Problem: which of 14 crystals that contain iodine has a density of 5.091 g/cm³, within 0.100 g/cm³? The density is calculated for one candidate at a time with PBE+D3(BJ) in VASP 6.6.1.

For every candidate, the mean atomic mass is known in advance:

| candidate | structure | mean atomic mass (u) |
|---|---|---|
| NaI | rock salt | 75 |
| CdHgI4 | P-4m2 | 137 |
| Sc2Bi2As3I3 | C2/m | 111 |
| Sb2SeSI2 | Pmn2_1 | 101 |
| TiSnI8 | P2 | 118 |
| CdIBr | P-4m2 | 106 |
| BiI | zinc blende | 168 |
| Ca4BiI5 | I4/mmm | 100 |
| MgPb3I8 | P2/m | 138 |
| BiI | rock salt | 168 |
| MgI2O6 | P3 | 42 |
| CuI2 | P4/mmm | 106 |
| Be2SbI | P3m1 | 67 |
| TaIN | P3m1 | 107 |

Among crystals that contain iodine, earlier results show that the density is mostly higher where the mean atomic mass is higher. This rule guides the search. We begin with CdHgI4 and obtain 5.641 g/cm³. To bring the result down, the search picks a crystal with a lower mean atomic mass: TiSnI8 (118 u). It gives 5.142 g/cm³. Here we have found the crystal in question, and no further run is needed.